At which strain along [010] under uniaxial stress does Rb2Cr2O7 (C2/c) attain a uniaxial stress of -1.5 GPa, within 0.1 GPa? LDA calculations in Quantum ESPRESSO 7.5 address this. Runs are available at -3, -1.5, +1.5 and +3 % and at no intermediate values.

A first calculation at +1.5 % returns 0.5 GPa. Physical reasoning sets the next step: more stretching needs more tensile stress. As the value is too high, the search continues at -1.5 % and obtains -0.7 GPa.

Following a straight line through the latest pair of runs points to roughly -3.5 %. The calculation at -3 % returns -1.5 GPa. This value is within the tolerance, and the search stops here after three runs.

Below, the runs appear in the order in which they were made.

| strain (%) | uniaxial stress (GPa) |
|---|---|
| 1.5 | 0.5 |
| -1.5 | -0.7 |
| -3 | -1.5 |